For W2C (P-3m1), the biaxial strain in the plane normal to [001] is sought that yields a pressure of 2.4 GPa, with a tolerance of 0.1 GPa. Answers are obtained from PBE+D3(BJ) calculations carried out with the unnamed code. Calculations could be carried out only at -3.7, -0.9, -0.8, +0.64, +1.25 and +3.42 %.

At +3.42 %, the first result is -10.1 GPa.

The current value is too low. As stretching a crystal lowers the pressure in it, the appropriate next setting is -0.8 %, for which the calculation returned 2.2 GPa.

From a linear estimate through the last two points, the target is expected near -0.87 %. We therefore run at -0.9 %, the closest available setting, and obtain 2.5 GPa.

With this result inside the tolerance, the search is complete after three runs in total.